We want the strain along [001] under uniaxial stress at which the uniaxial stress of Na5LiSe6 (P-62m) reaches -0.231 GPa, within 0.060 GPa, and we find it with PET-MAD-S 1.6 calculations in UPET. Here the calculations cover -1.6, -0.8, +0.8 and +1.6 % and no other settings.

We start at -1.6 % and get -0.556 GPa.

Right now we are too low. Here the physics helps: more stretching needs more tensile stress. That points us to +0.8 %, which gives 0.325 GPa.

The linear estimate from the last two runs puts the target at about -0.71 %. So we go to -0.8 %, the nearest setting we have, which gives -0.270 GPa.

This one lands close enough to -0.231 GPa, inside the tolerance, and the search ends.